This brief searches 16 crystals that contain selenium for one whose band gap is 2.3 eV, to within 0.1 eV. Each candidate is calculated in turn with GLLB-SC, using GPAW. All geometries had been relaxed with r2SCAN prior to the calculations reported here. The candidates and their known values of the mean atomic mass are given below.

```
candidate	structure	mean atomic mass (u)
Cd4TeSe2S	P3m1	95.91
TiSnSe4	I-4	80.41
Sn4Se3S5	R3m	72.67
Sr2CdSe2F2	P-4m2	69.08
Cd4Te2SeS	P-42m	101.98
Be3Cd3SeS5	P3m1	50.29
ZrHfSe4	P2_1/m	97.60
ZrSnSe2S2	P-4	72.00
MgCdSe2	R-3m	73.66
ZnCd2SeS2	Imm2	72.22
Zn2CdSeS2	P3m1	64.38
Cd2Pb6Se5S3	Pm	122.44
Pb2TeSe	Cm	155.24
Zn4Te2SeS	P-42m	78.47
MgZn3SeS3	P3m1	49.45
SrGa2Se4	Cccm	77.56
```

The choice here is guided by earlier results for crystals that contain selenium: a higher mean atomic mass mostly comes with a smaller band gap. We start with ZrHfSe4, which gives 1.4 eV. Since the value is too low, we turn to Sr2CdSe2F2, with a lower mean atomic mass of 69.08 u. The result is 3.6 eV. A linear estimate from the last two results places the target near a mean atomic mass of 85.93 u. The closest remaining candidate is TiSnSe4 (80.41 u), which yields 1.3 eV. Next comes MgCdSe2, whose mean atomic mass of 73.66 u is closest to the linear estimate of 75.48 u. Its result is 1.7 eV. This is too low, so a crystal with a lower mean atomic mass is tried next: ZrSnSe2S2, whose mean atomic mass is 72.00 u. It gives 2.3 eV. This is the crystal that was sought, and no further candidates need to be checked.